## Exercise: tuning the mean nearest-neighbour distance of CsGaO2 (Fd-3m) through the pressure

The task is to find the pressure that brings the mean nearest-neighbour distance of CsGaO2 (Fd-3m) to 2.17 Å, within 0.01 Å. Each run is a calculation with PBEsol in VASP 6.6.1. Only the settings 0, 5, 10 and 15 GPa are available for the calculations.

Step 1: run at 0 GPa. The value is 2.23 Å.

The value so far is too high. We know that pressure usually brings the atoms closer together. This tells us which side to search. The next setting is 10 GPa, and it gives 2.17 Å. This lies within the tolerance, so we are done.